Finding a desired lattice parameter a among crystals with the rock-salt structure

The goal is a lattice parameter a of 4.0139 Å, within 0.0800 Å. We test 11 crystals with the rock-salt structure one by one, using SCAN in GPAW.

Below, each candidate appears with its known mean atomic mass.

| candidate | mean atomic mass (u) |
|---|---|
| LiF | 13 |
| MgS | 28 |
| ScAs | 60 |
| InTe | 121 |
| VN | 32 |
| GaAs | 72 |
| AlAs | 51 |
| InAs | 95 |
| HfN | 96 |
| KCl | 37 |
| YSb | 105 |

Earlier results for crystals with the rock-salt structure show that a higher mean atomic mass mostly goes with a larger lattice parameter a. This guides the choice.

We start with InTe. It gives 6.1875 Å. Too high, so a crystal with a lower mean atomic mass is tried: MgS, at 28 u, which gives 5.1979 Å. This is too high, so a crystal with a lower mean atomic mass is next: LiF, with 13 u. It gives 4.0118 Å. The result is close enough to 4.0139 Å, so this is the crystal looked for.